Among 11 crystals of space group I-43m, we look for a density of 0.9 g/cm³, with a tolerance of 0.2 g/cm³. The density is calculated with PBE in VASP 6.6.1, one crystal after another.

The known mean atomic mass of each candidate is given in the following table.

```
candidate  mean atomic mass (u)
Na                         23.0
Ca4Au                      71.5
Ti4B                       40.5
Pd4B                       87.3
WSe4                       99.9
FeBr4                      75.1
K4Sn                       55.0
ZnBe3Se4                   51.0
Sn4C                       97.4
WTe4                      138.8
Zr3PdSe4                   87.0
```

Earlier work on crystals of space group I-43m shows that their densities mostly grow with their mean atomic masses, so the mean atomic mass of a candidate is a fair guide to its density.

The search begins with WTe4. Its calculated density is 5.6 g/cm³.

Since the value is too high, we move to FeBr4, which has a lower mean atomic mass (75.1 u). The result is 2.9 g/cm³.

A straight line through the last two points reaches the target at a mean atomic mass near 27.9 u. The best match left is Na, with a mean atomic mass of 23.0 u, which gives 1.0 g/cm³.

Na gives 1.0 g/cm³, which meets the target. We needed three runs.